Our goal is a formation energy of -0.45 eV/atom, within 0.10 eV/atom, and the candidates are 13 crystals of space group Cmmm that contain germanium. Each is calculated separately with PBEsol using VASP 6.6.1. Earlier calculations give the mean nearest-neighbour distance of each candidate, and these values are listed in the table below.

\begin{tabular}{lr}
\hline
candidate & mean nearest-neighbour distance (Å) \\
\hline
Pt6Si2Ge & 2.467 \\
Ti3GeO8 & 1.921 \\
AlGe & 2.819 \\
GeTeSe4 & 2.609 \\
Cs2Ge2BrCl5 & 2.836 \\
Si3GeO8 & 1.783 \\
HfTiCu2Ge2 & 2.552 \\
TiGeO4 & 1.912 \\
CaMgScGe2 & 2.736 \\
GeSn3O8 & 1.974 \\
Ge3SnSe4 & 2.796 \\
CaGe2 & 2.657 \\
Cr3Ge & 2.409 \\
\hline
\end{tabular}

The choice of candidates is guided by what earlier results show for crystals of space group Cmmm that contain germanium, namely that those with a larger mean nearest-neighbour distance mostly have a higher formation energy.

1. We start with Pt6Si2Ge, for which the calculation gives -0.63 eV/atom.
2. Since the value lies below the target, we turn to a crystal with a larger mean nearest-neighbour distance, namely HfTiCu2Ge2 with 2.552 Å, and obtain -0.53 eV/atom.

Because this result meets the target of -0.45 eV/atom within the tolerance, this crystal is the one the search was after.